Finding the biaxial strain in the (0001) plane that gives WC (R3m) a chosen density

The task is to find the biaxial strain in the (0001) plane at which WC (R3m) has a density of 16.04 g/cm³, within 0.04 g/cm³, using rev-vdW-DF2 in Quantum ESPRESSO. Calculations are available only at -3.6, -2.4, -1.2 and 0 %.

The search starts at 0 %, which gives 15.56 g/cm³.

So far the result is too low, and stretching a crystal usually lowers its density. The search therefore continues with -2.4 %, giving 16.06 g/cm³.

The search therefore ends, since the result is within the tolerance.

Interpolation between the runs puts exactly 16.04 g/cm³ at about -2.30 %.